We look for a volume per atom of 13.46 Å³, within 0.60 Å³, among 11 crystals of space group C2/c. The candidates are calculated one after the other with PBE, run in SIESTA 5.4.2.

The mean atomic mass is already known for every candidate. It is listed below.

```
candidate  mean atomic mass (u)
Li2TiO3                   18.29
CaCrCl5                   38.47
Zr3HfSe8                  90.33
Zr3HfO8                   48.35
CaVCl5                    38.32
TiTa2W                   148.40
K3Bi2                    107.05
Li2CO3                    12.31
TaPO5                     41.70
Zr3HfS8                   59.05
Ga2O3                     37.49
```

We can make use of earlier results for crystals of space group C2/c. In those, the mean atomic mass and the volume per atom mostly rise together, so a higher mean atomic mass points to a larger volume per atom. First in line is Zr3HfS8. The calculated volume per atom is 20.99 Å³. The value is above the target. We therefore choose Li2TiO3, which has a lower mean atomic mass of 18.29 u, and obtain 8.87 Å³. A straight line through the last two results puts the target at a mean atomic mass of about 33.73 u. Of the crystals left, Ga2O3 comes nearest, with 37.49 u. It gives 13.51 Å³. This crystal meets the target of 13.46 Å³. The search took three runs.